The aim is to identify which of 12 crystals of two elements has a volume per atom of 20.04 Å³, to within 0.80 Å³. The volume per atom is calculated with PBE+MBD in VASP, one candidate at a time.

The table below gives the mean atomic mass of the candidates, known before the search begins.

| candidate | structure | mean atomic mass (u) |
|---|---|---|
| AlCl | rock salt | 31 |
| Mg3Sb2 | P-3m1 | 63 |
| CoO | WC type | 37 |
| ZnS | zinc blende | 49 |
| HgTe | zinc blende | 164 |
| BeTe | zinc blende | 68 |
| WCl6 | R-3 | 57 |
| SiC | P6_3mc | 20 |
| HgSe | zinc blende | 140 |
| ZnS | wurtzite | 49 |
| BN | zinc blende | 12 |
| MgS | rock salt | 28 |

Among crystals of two elements, a higher mean atomic mass has generally been found to accompany a larger volume per atom in earlier results. The selection of candidates is guided accordingly.

The first candidate is WCl6, with a volume per atom of 27.10 Å³. Since the result exceeds the target, the next candidate is chosen with a lower mean atomic mass. This is SiC, with a mean atomic mass of 20 u, and its calculation yields 10.31 Å³. A straight line through the last two results places the target at a mean atomic mass of about 41 u. Of the remaining candidates, CoO comes nearest, with 37 u, and it gives 9.07 Å³. Against the expected tendency, CoO takes the value further from the target. Evidently, the mean atomic mass does not determine the outcome on its own. To raise the result, a candidate with a higher mean atomic mass is selected, namely ZnS (zinc blende) (49 u). It yields 19.71 Å³. This crystal is therefore the one that was sought, and the search ends after four runs.